Using PBE in CP2K 2026.2, the density of states near the Fermi level is calculated for one candidate after another, in order to find which of 11 films that contain nitrogen reaches 1.038 states/eV per atom within 0.020 states/eV per atom.

For each candidate, the mean nearest-neighbour distance has already been calculated. The values are as follows.

<table>
<tr><th>candidate</th><th>crystal structure</th><th>film</th><th>mean nearest-neighbour distance (Å)</th></tr>
<tr><td>ScN(001)</td><td>rock salt</td><td>13.4 Å</td><td>2.213</td></tr>
<tr><td>NbN(11-20)</td><td>WC type</td><td>7.3 Å</td><td>2.158</td></tr>
<tr><td>HfN(001)</td><td>rock salt</td><td>9.0 Å</td><td>2.194</td></tr>
<tr><td>HfNbCN(110)</td><td>P4/mmm</td><td>6.7 Å</td><td>2.191</td></tr>
<tr><td>WN(11-20)</td><td>WC type</td><td>8.5 Å</td><td>2.129</td></tr>
<tr><td>Ti2N(110)</td><td>I4_1/amd</td><td>5.8 Å</td><td>1.990</td></tr>
<tr><td>V2N(110)</td><td>I4_1/amd</td><td>5.6 Å</td><td>1.906</td></tr>
<tr><td>HfTi2N3(001)</td><td>Immm</td><td>18.3 Å</td><td>2.128</td></tr>
<tr><td>Ta3Mo3As2N4(10-10)</td><td>–</td><td>8 Å, As at the surface</td><td>2.231</td></tr>
<tr><td>TaN(11-20)</td><td>WC type</td><td>8.8 Å</td><td>2.152</td></tr>
<tr><td>WMoN(110)</td><td>I4_1md</td><td>4.5 Å</td><td>1.973</td></tr>
</table>

The choice is guided by earlier results for films that contain nitrogen: where the mean nearest-neighbour distance is larger, the density of states near the Fermi level mostly takes a smaller value.

The first candidate is ScN(001), whose density of states near the Fermi level comes out as 0.014 states/eV per atom. The result lies below the target. The next choice is therefore V2N(110), whose mean nearest-neighbour distance of 1.906 Å is smaller. Its result is 1.045 states/eV per atom. This crystal therefore satisfies the condition, and the search ends after two runs.